## Tuning the transverse strain of Al4SbP3 (R3m) through the strain along [0001] under uniaxial stress

Target: a transverse strain of -0.23 % for Al4SbP3 (R3m), within 0.05 %. The strain along [0001] under uniaxial stress is varied in PET-MAD-S 1.6+D3(BJ) runs with UPET 0.3.1. Runs are possible only at -2, -1, +1 and +2 %.

At +2 %, the first run gives -0.43 %. The value so far is too low. Since a crystal that is stretched in one direction usually shrinks across it, the next run uses -1 %, which gives 0.24 %. A straight line through the last two runs reaches the target at about +1.1 %. The nearest available setting, +1 %, gives -0.21 %. With this result inside the tolerance, the search is complete.

The table lists every run from this page in the order it was made.

```json
[
  {"strain (%)": 2, "transverse strain (%)": -0.43},
  {"strain (%)": -1, "transverse strain (%)": 0.24},
  {"strain (%)": 1, "transverse strain (%)": -0.21}
]
```